**Finding a crystal with a wanted formation energy among crystals of space group Cm**

There are 13 crystals of space group Cm to choose from, and the one wanted has a formation energy of −0.6960 eV/atom, to within 0.0900 eV/atom. Its formation energy is found by calculations with PBE in SIESTA, done for one candidate after another.

The volume per atom of each candidate is already known from earlier calculations and is listed in the table below.

| candidate | volume per atom (Å³) |
|---|---|
| Y2Sc3InP6 | 20.716 |
| Cu2As2TeSe2S3 | 26.145 |
| Si8GeSnPb2 | 25.331 |
| YScN2 | 13.213 |
| TaSi5SnC5 | 13.136 |
| Hf2Ti2CN3 | 10.979 |
| Zn3Cd5S8 | 24.104 |
| AlIn5Sb6 | 35.749 |
| LaLu5ScAlO12 | 13.571 |
| ZrTaNb5N7 | 11.099 |
| Ga4InSb2P3 | 25.754 |
| GaInAsN | 19.773 |
| TaMoSi2Ge2 | 15.152 |

Earlier results for crystals of space group Cm show that those with a larger volume per atom mostly also have a higher formation energy. This was used to guide the choice of candidates.

For the first candidate, YScN2, the calculated formation energy is −1.9921 eV/atom. This is too low, so the next candidate has a larger volume per atom: Y2Sc3InP6, with 20.716 Å³. It gives −1.2633 eV/atom. The last two results give a straight line. The target lies at a volume per atom of about 26.556 Å³. Of the candidates left, Cu2As2TeSe2S3 is closest (26.145 Å³). It gives 0.0175 eV/atom. A linear estimate points to a volume per atom of about 23.121 Å³. Among the remaining crystals, Zn3Cd5S8 is closest (24.104 Å³). For it, −0.6834 eV/atom is found. This result is close enough to the target of −0.6960 eV/atom, so the search ends with this crystal after four runs.